Target: a mean nearest-neighbour distance of 2.592 Å for Ge7Sn3 (R3m), within 0.001 Å. Setting varied: biaxial strain in the (0001) plane. Method: PBE in VASP. For this question, the choice is limited to 0, +0.75, +1.5 and +2.25 %, since those are the only settings at which runs are possible.

A first calculation at 0 % returns 2.573 Å. The current value is too low, and stretching a crystal usually moves its atoms apart. This points to +0.75 % as the next setting. The run gives 2.579 Å. A linear estimate from the last two runs puts the target near +2.37 %. We run at +2.25 %, the closest available setting, and get 2.592 Å. This run, at +2.25 %, gives 2.592 Å and meets the target. We stop here after three runs.

The runs described above are listed here in the order in which they were carried out.

| strain (%) | mean nearest-neighbour distance (Å) |
|---|---|
| 0 | 2.573 |
| 0.75 | 2.579 |
| 2.25 | 2.592 |